Hunting for a particular electron affinity among sheets that contain selenium

Here the search runs over 10 sheets that contain selenium: the aim is an electron affinity of 4.7 eV, within 0.1 eV, and each candidate is calculated on its own with HSE06@PBE in GPAW. The crystal structures had already been relaxed with r2SCAN before these calculations were made. Previous calculations supply the band gap of all the candidates, gathered in the table below.

| candidate | band gap (eV) |
|---|---|
| ZrPt2Se2S4 | 1.911 |
| W2MoTe2Se2S2 | 1.842 |
| GeAsSe | 2.692 |
| In3TeSeS | 2.151 |
| Zr2Se3S | 1.510 |
| Nb2WSe6 | 0.443 |
| SnAsSe | 2.429 |
| PbAsSe | 1.322 |
| Ga2InSe2S | 2.582 |
| InSe | 2.197 |

For sheets that contain selenium, past results indicate that the band gap and the electron affinity tend to move in opposite directions. A larger band gap therefore points to a smaller electron affinity, which informs the next choice.

The search opens with In3TeSeS, and the result is 4.1 eV.

Since the value is below the target, a crystal with a smaller band gap comes next. Zr2Se3S, whose band gap is 1.510 eV, yields 4.7 eV.

This is the crystal being sought, so the search ends here.